## Finding the crystal among crystals of space group R3m with the wanted minimum direct gap

This search goes through 11 crystals of space group R3m looking for a minimum direct gap of 3.360 eV, within 0.100 eV. We run PBEsol in GPAW on one candidate at a time.

The table below collects the volume per atom of each candidate, taken from earlier calculations.

| candidate | volume per atom (Å³) |
|---|---|
| Mg3CdSe3S | 25.64 |
| LaInTeS | 31.33 |
| Ba2HF3 | 19.63 |
| Hf4SeS7 | 22.53 |
| Na2Li2TeSe | 24.74 |
| MgCdTeS | 28.35 |
| YAgTeS | 23.60 |
| ScBiO3 | 14.40 |
| SnSeS | 24.68 |
| ZnPbTe2 | 35.40 |
| NaSeCN | 21.45 |

In earlier results for crystals of space group R3m, those with a larger volume per atom have tended to show a smaller minimum direct gap, and we use that to choose the next candidate.

The first candidate is YAgTeS, and it gives 1.559 eV.

To bring the value up to the target, we chose a crystal with a smaller volume per atom, namely ScBiO3 at 14.40 Å³. The result is 3.326 eV.

This is the one we were looking for, found after two runs.